This entry records a search among 8 crystals of space group P-4m2 for one with a shear modulus of 40 GPa, to within 1 GPa. Candidates are calculated one after another using PBEsol in GPAW. The candidates and their formation energy, as obtained in earlier calculations, are as follows.

| candidate | formation energy (eV/atom) |
|---|---|
| TiSnC2 | 0.382 |
| ZnCdTe2 | -0.382 |
| LiInSe2 | -0.833 |
| SiGe2Sn | 0.066 |
| GaInSb2 | -0.098 |
| CsKCdSe2 | -0.627 |
| Cd2SeS | -0.597 |
| AlInP2 | -0.384 |

Earlier results for crystals of space group P-4m2 show that those with a higher formation energy mostly have a higher shear modulus. This trend guides the choice of candidates here.

Starting with GaInSb2, the result was 24 GPa. The value lies below the target. The next calculation was for TiSnC2, which has a higher formation energy (0.382 eV/atom), and the result was 53 GPa. Drawing a straight line through the previous two results pointed to a formation energy of about 0.167 eV/atom. Among those left, SiGe2Sn (0.066 eV/atom) was closest. Its result was 40 GPa. The result matches the target of 40 GPa, so this is the crystal that was looked for. The search took three runs.